**A prescribed density for ZnS (wurtzite) and the biaxial strain in the (10-10) plane required to reach it**

For ZnS (wurtzite), the biaxial strain in the (10-10) plane is sought at which the density amounts to 4.199 g/cm³, with a tolerance of 0.007 g/cm³. Calculations with SCAN in GPAW 26.7.0 serve to find it. The settings open to calculation are restricted to -0.75, 0, +0.75 and +1.5 %.

A first calculation is made at 0 %, giving 4.184 g/cm³.

The value obtained so far is too low. Since stretching a crystal usually lowers its density, the next run is made at -0.75 %, which gives 4.221 g/cm³.

Neither -0.75 % nor 0 % gives a result within the tolerance, even though these two neighbouring settings bracket the target of 4.199 g/cm³. The closer of the two is 0 %, with 4.184 g/cm³. By linear interpolation, the target would be met at about -0.30 %.